# Picking one of the strontium-doped crystals that contain nitrogen by its change in volume per atom

Out of 8 strontium-doped crystals that contain nitrogen, we wanted the one whose change in volume per atom is 0.537 %, give or take 0.100 %. Each candidate was calculated in turn with PBEsol, using the unnamed plane-wave code.

Earlier calculations give the distance to the site's neighbours for every candidate, listed here:

\begin{tabular}{lrrr}
\hline
candidate & crystal structure & defect & mean distance to neighbours (Å) \\
\hline
WN & WC type & Sr-doped, cell of 36 atoms & 2.37 \\
Y2ScGaN4 & R3m & Sr-doped, cell of 32 atoms & 2.48 \\
ScCu2N2Cl & P-6m2 & Sr-doped, cell of 24 atoms & 2.44 \\
LaN3O6 & R3m & Sr-doped, cell of 50 atoms & 2.65 \\
Y3Sc2InN6 & P3m1 & Sr-doped, cell of 36 atoms & 2.51 \\
CaPdBN & P4/nmm & Sr-doped, cell of 64 atoms & 2.66 \\
MoN & P6\_3/mmc & Sr-doped, cell of 32 atoms & 2.35 \\
YN & rock salt & Sr-doped, cell of 54 atoms & 2.55 \\
\hline
\end{tabular}

A helpful pattern from earlier work on strontium-doped crystals that contain nitrogen is that those with a larger distance to the site's neighbours mostly have a smaller change in volume per atom. We can use that to decide which candidate to try.

For the first run I took Sr-doped LaN3O6, and the result is 0.749 %. That is too high, so the next candidate should have a larger distance to the site's neighbours: Sr-doped CaPdBN, with a distance to the site's neighbours of 2.66 Å. It gives 0.584 %. This crystal is the answer, since its result is within the tolerance of the target.